**Choosing the share of Rb replaced by Li for a target bulk modulus in RbI (rock salt)**

For RbI (rock salt), we search for the share of Rb replaced by Li that gives a bulk modulus of 12.1 GPa, with a tolerance of 0.5 GPa. The calculations use PBEsol in VASP. Runs can only be done at the following settings: 0, 25, 50, 75 and 100 %.

Starting at 75 %, we obtain 17.0 GPa. The value is above the target, but from a single run we cannot tell the direction. A second run at 100 % gives 22.6 GPa. A straight line through the last two runs reaches the target at about 53 %. The nearest setting available is 50 %, which gives 14.2 GPa. We moved in the right direction but are not there yet. The next run, further on at 25 %, gives 12.3 GPa. That falls within the tolerance, so the search is finished.